This study identifies, by calculation, the biaxial strain in the (100) plane required for the in-plane stress of Al2NiCu (P4/mmm) to equal 1.24 GPa within 0.10 GPa. All runs use MACE-MPA-0 as implemented in MACE 0.3.16. The settings considered here are limited to -1, -0.5, +0.5 and +1 %.

The search begins at −1 %, where the value is −1.07 GPa.
The present value is too low. Because more stretching needs more tensile stress, the appropriate next setting is +0.5 %, and this yields 0.59 GPa.
A linear estimate from the two latest runs gives approximately +1.09 %. Running at the nearest available setting, +1 %, yields 1.20 GPa.
This value meets the target within the tolerance, and no further calculations are required.